# Uniaxial strain along x required for a target band gap in AlN (wurtzite)

At which uniaxial strain along x does the band gap of AlN (wurtzite) reach 4.70 eV, within 0.01 eV? This is answered with LDA calculations in the unnamed code. The available settings are limited to -2.4, -1.8, -1.2, -0.6 and 0 %.

The search begins at 0 %, with a result of 4.42 eV. The first run used the setting at one end of the range, and its value came out too low. That leaves only the settings on one side, so -1.2 % is tried next. It gives 4.56 eV. The last two runs, joined by a straight line, put the target near -2.40 %. The run at -2.4 %, the closest setting available, gives 4.69 eV. The target is 4.70 eV, and this result is within tolerance. The search ends after three runs.

The table gives every run in chronological order.

\begin{tabular}{lr}
\hline
strain (\%) & band gap (eV) \\
\hline
0 & 4.42 \\
-1.2 & 4.56 \\
-2.4 & 4.69 \\
\hline
\end{tabular}